**Looking through titanium vacancies for a given defect formation energy**

I used r2SCAN in the unnamed code to find which of 11 titanium vacancies reaches a defect formation energy of 4.484 eV. The tolerance was 0.100 eV, and each run covered one candidate.

Earlier calculations give the outward shift of the neighbours of each candidate. Here they are:

| candidate | crystal structure | defect | mean outward shift of neighbours (Å) |
|---|---|---|---|
| LuTiSi | P4/nmm | Ti vacancy, cell of 23 atoms | -0.03 |
| TiNb3N4 | P-6m2 | Ti vacancy, cell of 31 atoms | 0.11 |
| HfTi3Si8 | C222 | Ti vacancy (site 2 of 2), cell of 35 atoms | -0.03 |
| HfTiSe4 | Pc | Ti vacancy, cell of 23 atoms | 0.14 |
| Ti3WSi8 | Amm2 | Ti vacancy (site 2 of 2), cell of 35 atoms | -0.10 |
| Ti3MoSi4 | Pmmm | Ti vacancy (site 3 of 3), −1.5% biaxial strain in the (010) plane, cell of 31 atoms | -0.07 |
| TiTaCN | R3m | Ti vacancy, cell of 27 atoms | 0.07 |
| TiB2 | P6/mmm | Ti vacancy, cell of 23 atoms | 0.00 |
| TiCrC2 | R-3m | Ti vacancy, cell of 27 atoms | -0.02 |
| Ti4Si5Ge3 | C2 | Ti vacancy (site 2 of 3), cell of 35 atoms | -0.03 |
| Ti6CN5 | C2/m | Ti vacancy (next to 2 C and 4 N), cell of 23 atoms | 0.07 |

Earlier results for titanium vacancies show that those with a larger outward shift of the neighbours mostly have a higher defect formation energy. I used that to choose among the candidates.

The search began with the Ti vacancy in TiB2. That gives 2.244 eV. That is too low. So the next candidate has a larger outward shift of the neighbours: the Ti vacancy in TiNb3N4, at 0.11 Å. It gives 3.160 eV. Too low, so I picked the Ti vacancy in HfTiSe4, whose outward shift of the neighbours is larger at 0.14 Å. Its result is 5.170 eV. I stopped the search after three runs without a match. We were aiming for 4.484 eV. The results and the search rule put the wanted outward shift of the neighbours between 0.11 Å and 0.14 Å. No candidate left untried has an outward shift of the neighbours in that window. The closest was the Ti vacancy in HfTiSe4, with 5.170 eV.